We search 11 crystals of three elements for a volume per atom of 30.597 Å³ within 0.800 Å³, running PBEsol in VASP for one candidate after another. The candidates and their known mean atomic masses are listed here.

| candidate | structure | mean atomic mass (u) |
|---|---|---|
| YCuAs2 | P4/nmm | 76 |
| Hf3TaC4 | P4/mmm | 96 |
| AlInAs2 | R3m | 73 |
| Zr4HfSe10 | I4/m | 89 |
| Zr2TiN3 | P2/m | 45 |
| MgZnSe2 | P4/mmm | 62 |
| LiCdN | half-Heusler | 44 |
| SrTaTe3 | P6_3/mmc | 130 |
| Ni7PtSi8 | Cm | 52 |
| Ti2TaC3 | Immm | 52 |
| In4Sb3As | Amm2 | 112 |

Previous results for crystals of three elements show mean atomic mass and volume per atom rising together in most cases, with a higher mean atomic mass usually paired with a larger volume per atom. This guides the selection.

First, Hf3TaC4 is calculated, giving a volume per atom of 11.854 Å³. The value falls short. SrTaTe3, with a higher mean atomic mass of 130 u, is tried next and gives 30.081 Å³. This is the crystal the search was looking for.